GeSe (Pnma): determination of the share of Se replaced by S that yields a target volume per atom

For GeSe (Pnma), the share of Se replaced by S is varied until the volume per atom comes within 0.1 Å³ of 20.9 Å³, with each setting calculated in VASP at the rev-vdW-DF2 level. Only the settings 0, 25, 50, 75 and 100 % are available for runs.

Starting at 75 %, the first result is 21.5 Å³. Because a single run gives no indication of how the setting should be changed to lower the value, a second run is performed at 50 %. The result is 22.2 Å³.

A linear estimate places the target at about 96 %. Since 100 % is the nearest setting available, the next run is made there, with a result of 20.8 Å³. Since 20.8 Å³, obtained at 100 %, is within the accepted tolerance, 100 % is taken as the result of the search.

A complete record of the runs is given in the following table, ordered as they were performed.

```
share replaced (%)  volume per atom (Å³)
75                                  21.5
50                                  22.2
100                                 20.8
```